We search 8 crystals that contain gallium for an estimated Vickers hardness of 5.72 GPa, allowing 0.60 GPa either way. One candidate at a time, the estimated Vickers hardness is calculated with PET-MAD-S 1.6+D3(BJ) in UPET.

Earlier calculations provide the bulk modulus of every candidate, as listed here.

| candidate | structure | bulk modulus (GPa) |
|---|---|---|
| Al2Ga2InAs5 | Cm | 65.6 |
| GaIn4As5 | Imm2 | 58.4 |
| Al3GaIn2N6 | P31m | 186.1 |
| GaIn5Sb4P2 | Cm | 51.0 |
| AlGa2As3 | Cmc2_1 | 69.5 |
| Ga3In2SbAs4 | I-4m2 | 58.5 |
| GaBN2 | P-4m2 | 277.7 |
| Al10GaBN12 | P1 | 209.6 |

Among crystals that contain gallium, a higher bulk modulus usually goes with a higher estimated Vickers hardness, according to earlier results. This helps us decide which candidate to try next.

Starting with Al10GaBN12, we find an estimated Vickers hardness of 20.07 GPa.

The value lies above the target, so we turn to Al2Ga2InAs5, whose bulk modulus of 65.6 GPa is lower. It comes out at 5.62 GPa.

This is the crystal that meets the target, found after two runs.